**Tuning the mean nearest-neighbour distance of YSc6AlN8 (Pmm2) by shear strain between [001] and [100]**

This run series determines the shear strain between [001] and [100] at which the mean nearest-neighbour distance of YSc6AlN8 (Pmm2) reaches 2.17 Å, within 0.01 Å. Each run is a MACE-MPA-0 calculation in MACE 0.3.16. Only the settings 0, +1.5, +3 and +4.5 % are available for runs.

The first run is at 0 %. It gives 2.22 Å. An extreme setting was used first. Its result is too high. This leaves the settings on one side only. The workflow selects +1.5 % from them and obtains 2.21 Å. The last step went in the right direction but not far enough. The next run goes further, to +4.5 %. It gives 2.17 Å. This value lies within the tolerance. The search is complete after three runs.